Tuning the density of W3MoO12 (I4mm) by biaxial strain in the (001) plane

This section asks which biaxial strain in the (001) plane gives W3MoO12 (I4mm) a density of 6.29 g/cm³, within 0.01 g/cm³, and answers it with PET-OMAD-S calculations in UPET. Calculations can be done at -0.5, 0, +0.5 and +1 % and at no other setting.

At 0 %, the first run gives 6.26 g/cm³.

It is known that stretching a crystal usually lowers its density. With the current value too low, the search continues at -0.5 %, which yields 6.29 g/cm³.

This agrees with 6.29 g/cm³ to within the tolerance, and the search is complete.